Calculations with PBEsol in VASP 6.6.1 are made one candidate at a time to find which of 11 crystals of space group R-3m has a refractive index of 3.03, within 0.05.

The table lists the band gap of the candidates, as obtained in earlier calculations.

| candidate | band gap (eV) |
|---|---|
| Rb2CdSe2O6 | 3.787 |
| YAgS2 | 1.855 |
| Mg3P2O8 | 4.750 |
| B | 1.326 |
| RbLaO2 | 3.350 |
| LiScO2 | 3.809 |
| RbYS2 | 2.152 |
| NaAgCl2 | 2.384 |
| CaPbF4 | 4.477 |
| K4SeS | 2.155 |
| CaCN2 | 3.511 |

Earlier results for crystals of space group R-3m show that a larger band gap mostly comes with a lower refractive index. This trend guides the choice of candidates. The first candidate is Mg3P2O8, with a calculated refractive index of 1.74. With the result too low, the search turns to a smaller band gap. YAgS2, with 1.855 eV, gives 2.89. Linear estimation from the last two results places the target near a band gap of 1.503 eV. The closest remaining candidate is B, at 1.326 eV, which gives 3.09. Outcome of the screening: no match. Expected range of band gap, from the results and the search rule: 1.326 eV to 1.855 eV. Untried candidates in that range: none. Closest computed value: 3.09, for B.